Calculations with PBE+U in VASP were used to find which of 14 crystals of space group Fd-3m that contain fluorine has a lattice parameter a of 10.740 Å, within 0.030 Å. We calculated one candidate at a time. The mean atomic mass of each candidate is already known and is listed below.

| candidate | mean atomic mass (u) |
|---|---|
| Cd2Fe2OF6 | 42.4 |
| Mg2Co2OF6 | 27.0 |
| Zn2Fe2OF6 | 33.9 |
| Mn2Hg2OF6 | 58.3 |
| Ni2Ag2OF6 | 42.1 |
| Mn2Zn2OF6 | 33.7 |
| Mg2Fe2OF6 | 26.4 |
| Ni2Pb2OF6 | 60.2 |
| Mn2Ag2OF6 | 41.4 |
| Cd2Ni2OF6 | 42.9 |
| KCrF4 | 27.8 |
| Zn2Ni2OF6 | 34.4 |
| Mn2Co2OF6 | 32.5 |
| Mn2Au2OF6 | 57.6 |

In earlier results for crystals of space group Fd-3m that contain fluorine, crystals whose mean atomic mass is higher mostly have a larger lattice parameter a. We rely on this trend when selecting candidates.

1. The first candidate was Mn2Ag2OF6, with a lattice parameter a of 10.689 Å.
2. To raise the result, the next candidate needed a higher mean atomic mass. Cd2Fe2OF6, with 42.4 u, gave 10.565 Å.
3. With Cd2Fe2OF6, the result moved away from the target. This shows that the mean atomic mass is not the whole story. With the result below the target, we turned to Cd2Ni2OF6, whose mean atomic mass of 42.9 u is higher. It yielded 10.377 Å.
4. The value for Cd2Ni2OF6 moved away from the target, which the rule of thumb did not predict. Other factors besides the mean atomic mass are involved. Since the value was below the target, we chose a crystal with a higher mean atomic mass. The choice was Mn2Au2OF6, at 57.6 u, which gave 10.720 Å.

It is therefore the crystal that was looked for. The search required four runs.